This study searches among 9 crystals that contain silicon for one with an elastic constant C11 of 97.96 GPa, to within 10.00 GPa, calculating candidates one by one with PET-OMat-S in UPET.

Previous calculations supply the mean nearest-neighbour distance of all candidates, as shown in the table below.

| candidate | structure | mean nearest-neighbour distance (Å) |
|---|---|---|
| NbSi3C4 | P3m1 | 1.9300 |
| FeSi2 | P4/mmm | 2.3531 |
| TaSi2BiO8 | I-4m2 | 1.7487 |
| YTi2Si2 | P-3m1 | 2.6301 |
| ZnSi2GeP4 | I-4 | 2.3111 |
| NiPdSi4 | R-3m | 2.3853 |
| Co3PdSi4 | R3 | 2.3445 |
| Hf4TiSi2GeO16 | P-4m2 | 1.7811 |
| Ta6AlSiC4 | P-6m2 | 2.2908 |

The search is guided by a trend seen in earlier results for crystals that contain silicon, where a larger mean nearest-neighbour distance mostly comes with a lower elastic constant C11.

For NbSi3C4, the first candidate, the result is 388.12 GPa. The result lies above the target, so the next choice is YTi2Si2, with a larger mean nearest-neighbour distance of 2.6301 Å. This gives 102.58 GPa. This crystal is therefore the one that was looked for, and the search ends here.